**Determination of the biaxial strain in the (0001) plane that yields a target volume per atom in MoTeS (R3m)**

The aim is to identify the biaxial strain in the (0001) plane for which MoTeS (R3m) exhibits a volume per atom of 20.3 Å³ within 0.1 Å³. The calculations employ PBE+D3(BJ) as implemented in GPAW. The available runs are restricted to settings of -3, -1.5, 0, +1.5 and +3 %.

The first run, at -1.5 %, gives 19.9 Å³. The value obtained so far is too low. Since stretching a crystal usually gives it more volume, the next run used +1.5 %, which gave 20.7 Å³.

From a linear estimate through the last two points, the target is expected near 0.0 %. We therefore run at 0 %, the closest available setting, and obtain 20.3 Å³. The value thus meets the target of 20.3 Å³ within the stated tolerance, and the search ends here after three runs.